Which of 11 crystals that contain rhenium has a net spin moment per atom of 0.43 μB, within 0.02 μB? The net spin moment per atom is calculated for one candidate at a time with PBEsol in Quantum ESPRESSO 7.5. The density of states near the Fermi level of each candidate, known from earlier calculations, is listed below.

```
candidate            DOS within 0.2 eV of the Fermi level (states/eV per atom)
Ba2TiReO6 (Fm-3m)                                                          0.4
Co3Pt2Re3 (P-6m2)                                                          1.0
SrCaScReO6 (F-43m)                                                         0.4
Sr2TiReO6 (Fm-3m)                                                          0.4
GaCoRe2 (Heusler)                                                          1.3
Fe3Pt2Re3 (Amm2)                                                           0.8
Sr2NiReO6 (I4/m)                                                           0.5
InRePb2O6 (Fm-3m)                                                          0.3
Sr2MgReO6 (I4/m)                                                           0.4
Mn3In2Re3C2 (P-4m2)                                                        0.8
Li4ReO4 (I4/m)                                                             0.2
```

Earlier results for crystals that contain rhenium show that those with a higher density of states near the Fermi level mostly have a larger net spin moment per atom, which guides the choice of candidates.

For InRePb2O6, the first candidate, the net spin moment per atom comes out as 0.20 μB. Since the value is too low, Fe3Pt2Re3 follows, with its higher density of states near the Fermi level of 0.8 states/eV per atom. The result is 0.43 μB. It is thus the crystal sought, found after two runs.